Suppose we need the maximum zone-centre phonon frequency without LO shift of ZrSe2 (CdI2 type) to be 261 cm⁻¹, within 1 cm⁻¹. Calculations with r2SCAN+rVV10 in VASP tell us which pressure achieves this. Calculations are available only at the following settings: 0, 1.5, 3 and 4.5 GPa.

Starting at 0 GPa, the result is 251 cm⁻¹. The opening run was placed at the edge of the range of settings. Its result fell short of the target, which leaves only the settings on one side to explore. Moving to 1.5 GPa gives 256 cm⁻¹. Following a straight line through the previous two results leads to about 3.0 GPa, so the next run is at 3 GPa. It gives 261 cm⁻¹. This is close enough to 261 cm⁻¹ to end the search, which took three runs in total.